At which strain along [11-20] under uniaxial stress does the volume per atom of CrSb (NiAs type) come to 20.613 Å³, within 0.010 Å³? We answer this with calculations using PBE in VASP 6.6.1. Runs are possible only at -1, 0, +1 and +2 %, and the search therefore stays within this set.

We begin with a run at 0 %. It gives 20.460 Å³. So far the value is too low. We know that stretching a crystal usually gives it more volume. The next run therefore uses +2 % and returns 20.616 Å³. The value falls within the tolerance. We stop the search.